The target is a Young's modulus of 337.04 GPa, with a tolerance of 9.00 GPa. We compute candidates from 8 crystals of space group Pnnm one after the other, using PBE in the unnamed code.

Before the search starts, we list the mean nearest-neighbour distance of each candidate from earlier calculations.

```
candidate  mean nearest-neighbour distance (Å)
FeAs2                                     2.36
La4Se3N2                                  2.63
RuAs2                                     2.46
OsAs2                                     2.47
La4Te3N2                                  2.70
RuP2                                      2.29
RuSb2                                     2.65
La4N2O3                                   2.41
```

Among crystals of space group Pnnm, a larger mean nearest-neighbour distance has mostly gone together with a lower Young's modulus in earlier results, and the search makes use of this. The search opens with RuSb2. Its Young's modulus is 190.84 GPa. To raise the result, we pick RuAs2, whose mean nearest-neighbour distance is smaller at 2.46 Å. The calculation gives 258.06 GPa. Too low. Next comes FeAs2, with a smaller mean nearest-neighbour distance of 2.36 Å. We obtain 267.09 GPa. Since the result is too low, we go to a smaller mean nearest-neighbour distance: RuP2, at 2.29 Å, gives 334.76 GPa. The value meets the target of 337.04 GPa within the tolerance, so this crystal is the one we want.